This search concerns ZnCu2GeS4 (Ama2): which biaxial strain in the (100) plane gives a density of 4.33 g/cm³, within 0.01 g/cm³? Each run is an r2SCAN calculation in VASP 6.6.1. The settings available for the runs are -1.5, -0.75, 0, +0.75 and +1.5 %, and no others.

First setting: -0.75 %. Result: 4.36 g/cm³.

Because stretching a crystal usually lowers its density and the current value is too high, the next setting to try is 0 %. This yields 4.33 g/cm³.

The result matches the target within the tolerance, so we stop here.